**ScAl3N4 (Pm-3m): static permittivity against pressure**

At what pressure does the static permittivity of ScAl3N4 (Pm-3m) equal 31.97 to within 0.40? This is determined by PBE calculations in the unnamed code. Runs can be performed at 0, 4, 8 and 12 GPa, and at no other setting.

Run 1: at 0 GPa, result 38.22. An extreme setting was used first and gave a value above the target. The search is thus confined to the settings on the opposite side, of which 8 GPa is taken next. It yields 31.87.

With this result the target of 31.97 is reached within the tolerance, and the search stops. Exact 31.97: about 7.87 GPa, by interpolation between runs.